At which biaxial strain in the (0001) plane does the electronic permittivity of CaBe2CS (P3m1) reach 7.194, within 0.006? Calculations with PBE in VASP 6.6.1 answer this. Calculations are available only at 0, +1.2, +2.4 and +3.6 %.

Starting at 0 %, the value is 7.292.

At the first setting, which lies at one end of those available, the value is too high. It follows that the next candidate is +2.4 %. This run gives 7.196.

That is close enough to 7.194. The search needed two runs in all.